Using PBE+D3(BJ) in GPAW, we searched for the biaxial strain in the (0001) plane at which the density of ZrTiS4 (P-3m1) equalled 3.66 g/cm³ within 0.01 g/cm³. The available settings were -2.4, -1.2, 0, +1.2 and +2.4 %, and no calculations were made between or beyond them.

At 0 %, the first calculation gave 3.72 g/cm³. At this stage the value was too high. It is known that stretching a crystal usually lowers its density. The search therefore continued with +1.2 %, and the result was 3.65 g/cm³.

With the result inside the tolerance around the target of 3.66 g/cm³, the search finished after two runs. By interpolation, the setting for exactly 3.66 g/cm³ was about +1.03 %.